This brief records a search among 9 crystals that contain cadmium for a minimum direct gap of 0.202 eV (tolerance 0.040 eV). Each candidate is calculated in turn with FLEUR MaX-R8.1 at the WC level. The structures used here are those obtained from an earlier relaxation with PBEsol.

The table below gives the known mean atomic mass for every candidate.

```
candidate,mean atomic mass (u)
ZnCdSe2 (R3m),83.9
Cd3TeSe2 (Cmc2_1),103.8
CdHgS2 (Pmn2_1),94.3
CaCd2P2 (P-3m1),65.4
ZnCdGe2O6 (R3),41.9
Be2CdHgS4 (P3m1),57.4
Cd2SeS (P-4m2),84.0
ZnCdGeO4 (Imma),44.9
CdS (wurtzite),72.2
```

For crystals that contain cadmium, previous results indicate that the minimum direct gap is mostly smaller where the mean atomic mass is higher. The choice of candidates is guided accordingly.

1. Calculation begins with CaCd2P2, which gives 0.844 eV.
2. The value lies above the target. Moving to a higher mean atomic mass, the next choice is CdHgS2 (mean atomic mass: 94.3 u), with the result 0.185 eV.

This crystal therefore meets the requirement, and the search concludes after two runs.